Calculations with PBE in VASP 6.6.1 are used to locate the pressure at which the density of HfNiSi2Ge2 (F222) equals 7.926 g/cm³ to within 0.010 g/cm³. Runs are available only at 0, 1.5, 3 and 4.5 GPa.

A first calculation at 0 GPa yields 7.726 g/cm³. The last result is too low. Given that pressure raises the density, the search continues with 1.5 GPa. The result there is 7.825 g/cm³. A straight line through the last two runs reaches the target at about 3.0 GPa. The nearest available setting, 3 GPa, gives 7.921 g/cm³. The result matches the target of 7.926 g/cm³ within the tolerance, so the search stops after three runs.